The task: find the share of Ga replaced by Al at which BeGa2O4 (P2_1/m) has a lattice parameter a of 7.773 Å, give or take 0.010 Å. Calculations with MACE-MPA-0, run in MACE, will answer it. You cannot pick any value you like here. Runs are possible at 0, 25, 50, 75 and 100 %, and at no other settings.

The first calculation, at 50 %, gives 7.708 Å. The value is too low. To learn which way to move, we need a second point, so we run at 100 % and get 7.611 Å. Next, we draw a straight line through the last two points. It meets the target near 16 %, so we run at 25 %, the closest setting, and get 7.775 Å. We are now within the tolerance, which ends the search after three runs.

For reference, here are all the runs from this walkthrough, listed in the order they were carried out.

```
share replaced (%)  a (Å)
50                  7.708
100                 7.611
25                  7.775
```